The target was a density of 5.47 g/cm³, within 0.20 g/cm³, among 13 crystals of space group Pnma. Calculations used PBEsol in SIESTA, one candidate at a time.

Known values of the mean atomic mass for the candidates were as follows.

\begin{tabular}{lr}
\hline
candidate & mean atomic mass (u) \\
\hline
LaSi & 83 \\
KNaSe & 47 \\
ZnGeO3 & 37 \\
YPt & 142 \\
CaH2 & 14 \\
SrH2 & 30 \\
NaCdSb & 86 \\
Ca2Si & 36 \\
LaGe & 106 \\
TiNiSi & 45 \\
Ca2Cu & 48 \\
ZrTe & 109 \\
Sr2Si & 68 \\
\hline
\end{tabular}

Among crystals of space group Pnma, a higher mean atomic mass had mostly gone with a higher density in earlier results. The search used this as a guide, within crystals of space group Pnma only.

For YPt, the first candidate, the result was 11.03 g/cm³. Since the value exceeded the target, Sr2Si was chosen for its lower mean atomic mass of 68 u. Its result was 3.50 g/cm³. From the last two points, a straight line gave about 87 u for the mean atomic mass at the target. NaCdSb, with 86 u, was nearest among those left and gave 5.40 g/cm³. This was the crystal sought, and the search for 5.47 g/cm³ ended after three runs.